### Target lattice parameter a for VSi5C6 (P-4m2): a scan over pressure

The aim is to find the pressure at which the lattice parameter a of VSi5C6 (P-4m2) reaches 3.0694 Å, within 0.0020 Å. Calculations with PBEsol in VASP answer this. Runs were possible only at the settings 0, 2.5, 5, 7.5 and 10 GPa.

The starting point is 0 GPa. It gives 3.0926 Å.

The result so far is too high. It is known that pressure usually shortens the lattice parameters. The next run therefore uses 5 GPa. It gives 3.0699 Å. This value meets the target of 3.0694 Å within the tolerance. The search is complete.